Screening crystals that contain titanium for a target formation energy

To identify which of 13 crystals that contain titanium has a formation energy of -1.74 eV/atom, within 0.10 eV/atom, candidates are calculated singly with PBE in Quantum ESPRESSO. Known values of mean atomic mass for all candidates are given below.

| candidate | structure | mean atomic mass (u) |
|---|---|---|
| TiRuO3 | Cc | 39.39 |
| Sr4ZrTi3O12 | Im-3m | 38.86 |
| TiSiO4 | F222 | 23.32 |
| TiAl2 | Cmmm | 33.94 |
| TiWCN | P4/mmm | 64.43 |
| TiCu2WO6 | R3 | 45.48 |
| TiPt3Si4 | Pm | 93.18 |
| Ti3W4 | Fmmm | 125.57 |
| TiFeO3 | Cmcm | 30.34 |
| TiBO3 | R-3c | 21.33 |
| TiFeCo2 | Heusler | 55.39 |
| TiTaGe4 | F222 | 86.56 |
| TiWN2 | R-3m | 64.93 |

As a guide, earlier data on crystals that contain titanium show that the formation energy is mostly higher for those whose mean atomic mass is higher.

1. First, TiFeO3 is calculated. Its formation energy is -2.08 eV/atom.
2. The value lies below the target, so TiRuO3, whose mean atomic mass is higher at 39.39 u, is calculated next. It gives -1.97 eV/atom.
3. Linear estimation from the last two results places the target near a mean atomic mass of 58.31 u. The closest remaining candidate is TiFeCo2, at 55.39 u, which gives -0.23 eV/atom.
4. This is above the target, so the next candidate has a lower mean atomic mass: TiCu2WO6, with a mean atomic mass of 45.48 u. It gives -1.76 eV/atom.

The result agrees with the target of -1.74 eV/atom within the tolerance. The search ends with this crystal.